Mn3CoSi4 (R3): adjusting strain along [0001] under uniaxial stress to obtain a required volume per atom

The aim is to find the strain along [0001] under uniaxial stress at which Mn3CoSi4 (R3) attains a volume per atom of 11.322 Å³ (tolerance 0.009 Å³). Calculations with PBE in VASP 6.6.1 are used to answer this. Calculations are available only at the following settings: -3, -2, -1 and 0 %.

The search begins at -1 %, which gives 11.258 Å³. At this stage the result is too low. It is known that stretching a crystal usually gives it more volume. The search therefore moves to 0 %, where the value is 11.319 Å³. With this result inside the tolerance, the search stops.